# Picking a crystal by its formation energy from crystals of space group P-42m

Task: among 9 crystals of space group P-42m, find one with a formation energy of -0.499 eV/atom ± 0.060 eV/atom. Each candidate is calculated separately with PBEsol in Quantum ESPRESSO 7.5.

The candidates and their volumes per atom, as obtained in earlier calculations:

| candidate | volume per atom (Å³) |
|---|---|
| BaCa3Zr4O12 | 13.405 |
| In4As2PN | 23.771 |
| Zn2CdP2 | 19.440 |
| Li8SO3 | 13.946 |
| Zn2CdSb2 | 26.070 |
| Al4As2PN | 18.382 |
| Ga4Sb2AsP | 24.706 |
| YGa2InN4 | 13.831 |
| YAlGa2N4 | 12.628 |

Guide for the choice: in earlier results for crystals of space group P-42m, the formation energy was mostly higher where the volume per atom was larger.

The first candidate is YAlGa2N4, with a formation energy of -0.908 eV/atom.

Below the target. Next is Li8SO3, whose volume per atom is larger at 13.946 Å³, with a result of -1.460 eV/atom.

Li8SO3 gives a result further from the target than its volume per atom would suggest. The volume per atom is not all that counts, and the search goes on. Since that is too low, Al4As2PN, with a larger volume per atom of 18.382 Å³, is next. Result: -0.524 eV/atom.

This crystal matches the target value -0.499 eV/atom, so the search stops after three runs.